**Searching crystals of space group I-4 for a target minimum optical phonon frequency**

We search 10 crystals of space group I-4 for one with a minimum optical phonon frequency of 148.77 cm⁻¹, within 4.00 cm⁻¹, and calculate each candidate in turn with SevenNet-0 in SevenNet.

We start from the bulk modulus of each candidate, which earlier calculations provide. These values appear in the table below.

| candidate | bulk modulus (GPa) |
|---|---|
| Zn4SiGeO8 | 121.6 |
| Zr2TiSiO8 | 197.1 |
| Si9Ge | 89.1 |
| ZnAgPO4 | 51.0 |
| HfSi2SnO8 | 211.3 |
| ZnAgAsO4 | 46.3 |
| Mg4SiGeO8 | 94.4 |
| Lu2NbVO8 | 144.2 |
| ZnAgSbO4 | 42.3 |
| Cd4SiGeO8 | 75.0 |

Earlier results for crystals of space group I-4 show that those with a higher bulk modulus mostly have a higher minimum optical phonon frequency. We use this to guide the choice.

Our first calculation, for Zr2TiSiO8, yields 126.93 cm⁻¹.

This is too low, so we move to a crystal with a higher bulk modulus: HfSi2SnO8, with 211.3 GPa. It gives 147.02 cm⁻¹.

The search therefore ends with this crystal as the one we are looking for.